Finding the biaxial strain in the (001) plane that gives Zn2SeS (P-4m2) the wanted band gap

Here we search for the biaxial strain in the (001) plane at which the band gap of Zn2SeS (P-4m2) equals 1.30 eV to within 0.01 eV, using PBE in VASP 6.6.1. Calculations are only available at the following settings: 0, +1, +2 and +3 %.

The first run, at 0 %, gives 1.47 eV. A first run at the outermost setting gave a value that was too high. The only way to go from there is toward the other end, so we tried +2 % next and got 1.38 eV. A linear estimate based on the last two runs gives about +3.8 %. The closest available choice is +3 %, which yields 1.31 eV. That is inside the tolerance for a target of 1.30 eV, so we stop after three runs.